The task is to find the biaxial strain in the (0001) plane that puts the Fermi velocity of ZrTe2 (CdI2 type) at 5.34 ×10⁵ m/s, with a tolerance of 0.03 ×10⁵ m/s. We calculate with LDA, using Quantum ESPRESSO 7.5. The available settings are -0.75, 0, +0.75 and +1.5 %. There are no runs at any other setting.

At -0.75 %, the result is 5.76 ×10⁵ m/s. We started at one end of the settings and landed too high. So the search continues on the only side left, with 0 %, giving 5.58 ×10⁵ m/s. On a straight line through the last two results, the target sits at about +1.00 %. At +0.75 %, the nearest setting, we get 5.36 ×10⁵ m/s. That is close enough to 5.34 ×10⁵ m/s, within the tolerance, so the search ends after three runs.